One at a time, 11 crystals that contain zinc are calculated with PBEsol in VASP until one shows a formation energy of -0.80 eV/atom, within 0.04 eV/atom. Listed below is the mean atomic mass of every candidate, which is known in advance.

```
candidate    structure  mean atomic mass (u)
Zn4As3            R-3m                    69
ZnGeO2            P3m1                    43
MgZn2TeSe2      Cmc2_1                    73
ZnSnAs2            R3m                    83
MgZnCdTeSe2     Cmc2_1                    81
ZnAg              R-3m                    87
Hf2Zn           I4/mmm                   141
ZnS                R3m                    49
Mg3ZnSiGeO8       P3m1                    26
ZnPb3Te4          R-3m                   150
ZnCd2HgS4           Pm                    77
```

For crystals that contain zinc, earlier results indicate that the formation energy is mostly higher where the mean atomic mass is higher. The search uses this as a guide.

1. The search starts with ZnSnAs2, which gives -0.12 eV/atom.
2. Next, because the value is too high, comes ZnS, whose mean atomic mass of 49 u is lower. Its result is -0.81 eV/atom.

The crystal thus meets the target within the tolerance, and the search ended.